Here the task is to find which thickness of a film with (111) faces gives CdF2 (fluorite) a band gap of 3.03 eV, within 0.01 eV, and PW91 calculations in FLEUR do the work. The crystal structures were relaxed beforehand with PBE, and these calculations start from those structures. What we have to work with is a fixed set of settings, namely 9.5, 12.7, 15.8 and 19 Å.

We start at 19 Å, which gives 3.01 eV.

An extreme setting was tried first, and its value is too low. The search therefore moves to the remaining side, starting with 15.8 Å, which yields 3.03 eV.

That is within the tolerance of the target, so the search stops here.